Which of these 12 bismuth-doped crystals has a maximum gap near the Fermi level of 1.993 eV, give or take 0.100 eV? We work through them one by one with r2SCAN runs in the unnamed plane-wave code. Below is the distance to the site's neighbours per candidate, as found in earlier calculations.

```
candidate  crystal structure                      defect  mean distance to neighbours (Å)
SiGeO4                    C2  Bi-doped, cell of 36 atoms                            2.103
Si3SnO8                 Immm  Bi-doped, cell of 48 atoms                            2.105
TlAgTe                  Pnma  Bi-doped, cell of 24 atoms                            2.909
SiB3                    Imma  Bi-doped, cell of 64 atoms                            2.207
GeSnO4                  Cmmm  Bi-doped, cell of 24 atoms                            2.168
Ag3AsS4               Pmn2_1  Bi-doped, cell of 32 atoms                            2.497
VAg3Te4                P-43m  Bi-doped, cell of 32 atoms                            2.764
Y2Si2O7               P2_1/m  Bi-doped, cell of 44 atoms                            2.090
ZrHf2TiO8                I-4  Bi-doped, cell of 24 atoms                            2.319
HfO2                P4_2/nmc  Bi-doped, cell of 48 atoms                            2.175
CaSnO3                   R-3  Bi-doped, cell of 40 atoms                            2.240
Mg7ZnS8                 Cmmm  Bi-doped, cell of 48 atoms                            2.724
```

Earlier work on bismuth-doped crystals suggests a rule of thumb: where the distance to the site's neighbours is larger, the maximum gap near the Fermi level is mostly smaller. We follow it here.

1. Starting with Bi-doped CaSnO3: 1.677 eV.
2. That falls short. Trying a smaller distance to the site's neighbours with Bi-doped GeSnO4 (2.168 Å) gives 0.812 eV.
3. Not what the rule of thumb predicted: Bi-doped GeSnO4 is further off. Distance to the site's neighbours isn't everything here. On to the next. Since the result is below the target, I picked Bi-doped Y2Si2O7, with a smaller distance to the site's neighbours of 2.090 Å. Its result is 3.643 eV.
4. Linear estimate: a distance to the site's neighbours of about 2.135 Å. The nearest remaining candidate is Bi-doped Si3SnO8 at 2.105 Å, which gives 1.960 eV.

Bi-doped Si3SnO8 does it, with 1.960 eV. That is four runs in total.